Target: mean nearest-neighbour distance of Cu2AgPt (R-3m) equal to 2.708 Å (tolerance 0.002 Å). Varied: strain along [0001] under uniaxial stress. Method: PBE, VASP. The permitted settings are -1.6, -0.8, 0, +0.8 and +1.6 %. No other values can be requested.

At 0 %, the first calculation yields 2.695 Å.

The current value is too low. Since stretching a crystal usually moves its atoms apart, the next setting is +1.6 %, which gives 2.712 Å.

Between 0 % and +1.6 % lies the target. The intermediate setting +0.8 % gives 2.707 Å.

This value meets the target within the tolerance, and the search is finished after three runs.

An exact value of 2.708 Å corresponds, by interpolation, to about +0.960 %.